Among 11 crystals that contain oxygen, one with a mean nearest-neighbour distance of 1.833 Å is sought. The tolerance is 0.010 Å. Candidates are calculated one after another with SevenNet-l3i5 in SevenNet.

The candidates and their known mean atomic mass are listed below.

| candidate | structure | mean atomic mass (u) |
|---|---|---|
| Na2CoGeO4 | Pmn2_1 | 30.2 |
| Ba3Zr2HfO9 | P4/mmm | 61.1 |
| YTiAl2O6 | P4/mmm | 28.7 |
| MgZnSi2O6 | R3 | 24.2 |
| LaScO3 | Pnma | 46.4 |
| AlInO2 | R-3m | 43.4 |
| HfTiSn2O6 | Pmm2 | 56.0 |
| MgScGa3CdO8 | R3m | 37.1 |
| Mg2CuO3 | Immm | 26.7 |
| TaNbO4 | P2_1/c | 56.3 |
| ZrHfTi2O8 | I-4m2 | 41.1 |

For crystals that contain oxygen, earlier results link mean atomic mass and mean nearest-neighbour distance. A higher value of one mostly comes with a higher value of the other. The choice of candidates follows this.

A first calculation for TaNbO4 yields a mean nearest-neighbour distance of 2.032 Å.

The target is lower than this. A lower mean atomic mass is needed. MgScGa3CdO8, with 37.1 u, yields 2.037 Å.

MgScGa3CdO8 does not follow the rule of thumb. Its result lies further from the target. Clearly the mean atomic mass is not the whole story, and the search continues. Since the value is too high, MgZnSi2O6 is tried next, having a lower mean atomic mass of 24.2 u. It yields 1.832 Å.

This value is close enough to the target. No further crystal is checked.